Task: find the biaxial strain in the (0001) plane at which the volume per atom of HfCdB2O6 (R-3) reached 10.83 Å³, within 0.01 Å³. Calculations were run with PBEsol in VASP. Settings available for the runs: 0, +0.8, +1.6 and +2.4 %. Nothing in between could be run.

Started at +0.8 %. Result: 10.85 Å³.

Result too high. Because stretching a crystal usually gives it more volume, the search moved to 0 %, which returned 10.79 Å³.

The search stopped without success. Runs at the neighbouring settings 0 % and +0.8 % fell on either side of the target, 10.83 Å³, both outside the tolerance. +0.8 % was the closer, with 10.85 Å³. By linear interpolation the target corresponded to about +0.53 %.